### The pressure required for a target lattice parameter b of HfWO5 (Pmn2_1)

Which pressure gives HfWO5 (Pmn2_1) a lattice parameter b of 3.8076 Å, within 0.0060 Å? Runs with PET-MAD-S 1.6 in UPET 0.3.1 settle the question. Calculations are available only at the following settings: 0, 4, 8 and 16 GPa.

At 0 GPa, the first run yields 3.9320 Å. Because pressure usually shortens the lattice parameters and the value so far is too high, 4 GPa is the setting to try next. It gives 3.8957 Å. A linear estimate from the last two runs points to about 13.7 GPa. The closest setting available is 16 GPa, which gives 3.8037 Å. The value falls inside the tolerance around the target, 3.8076 Å, and the search ends.

The complete sequence of runs is summarised below.

| pressure (GPa) | b (Å) |
|---|---|
| 0 | 3.9320 |
| 4 | 3.8957 |
| 16 | 3.8037 |